Matching a prescribed volume per atom within crystals of space group Pmmn

This section identifies which of 10 crystals of space group Pmmn has a volume per atom of 15.7 Å³, within 0.6 Å³. The volume per atom is calculated for one candidate at a time with rev-vdW-DF2 in VASP. The candidates and their previously known mean atomic mass are as follows.

| candidate | mean atomic mass (u) |
|---|---|
| TiTaC2 | 63.2 |
| BiSBr | 107.0 |
| CrBrO | 49.3 |
| CrClO | 34.5 |
| MoTeSe | 100.8 |
| Pb2AsF | 127.1 |
| CrSBr | 54.7 |
| InBN2 | 38.4 |
| Sb2O3 | 58.3 |
| LuSBr | 95.6 |

In earlier work on crystals of space group Pmmn, crystals with a higher mean atomic mass were mostly found to have a larger volume per atom. The search uses this tendency to select candidates.

Calculated first, BiSBr has a volume per atom of 30.6 Å³. The value lies above the target. The search therefore moves to CrClO, with a lower mean atomic mass of 34.5 u, and obtains 15.8 Å³. This crystal is therefore the one sought, and the search ends.